This search looks for a bulk modulus of 218.9 GPa, within 7.0 GPa, among 12 crystals that contain niobium. Each candidate is calculated in turn with PET-MAD-S 1.6 in UPET. Previous calculations provide the mean nearest-neighbour distance for all candidates. The table below collects them.

```json
[
  {"candidate": "Zr2Hf2NbC3N2 (Imm2)", "mean nearest-neighbour distance (Å)": 2.2767},
  {"candidate": "TaNbB2 (P-6m2)", "mean nearest-neighbour distance (Å)": 2.2247},
  {"candidate": "Ta2NbAl12W (Pmmm)", "mean nearest-neighbour distance (Å)": 2.6989},
  {"candidate": "TaNbAsN (Cm)", "mean nearest-neighbour distance (Å)": 2.3484},
  {"candidate": "NbMoTe3 (P2_1/m)", "mean nearest-neighbour distance (Å)": 2.7254},
  {"candidate": "Ta2NbWO8 (P2/m)", "mean nearest-neighbour distance (Å)": 1.9960},
  {"candidate": "Ta2Nb3N5 (Amm2)", "mean nearest-neighbour distance (Å)": 2.2176},
  {"candidate": "NbAl5 (P-3m1)", "mean nearest-neighbour distance (Å)": 2.8068},
  {"candidate": "Ta3Nb2 (I4/mmm)", "mean nearest-neighbour distance (Å)": 2.8680},
  {"candidate": "NbSiC2 (P3m1)", "mean nearest-neighbour distance (Å)": 1.9603},
  {"candidate": "Nb6InPb (Pm-3)", "mean nearest-neighbour distance (Å)": 2.7168},
  {"candidate": "HfNb2Mo3N6 (P3m1)", "mean nearest-neighbour distance (Å)": 2.2045}
]
```

The choice of candidates follows a trend in earlier results for crystals that contain niobium. There, a larger mean nearest-neighbour distance mostly comes with a lower bulk modulus.

We compute Nb6InPb first and obtain 139.6 GPa. This falls short of the target. The next candidate has a smaller mean nearest-neighbour distance. We choose TaNbAsN, with 2.3484 Å, which yields 216.0 GPa. This lies within the tolerance, so this crystal is the one looked for.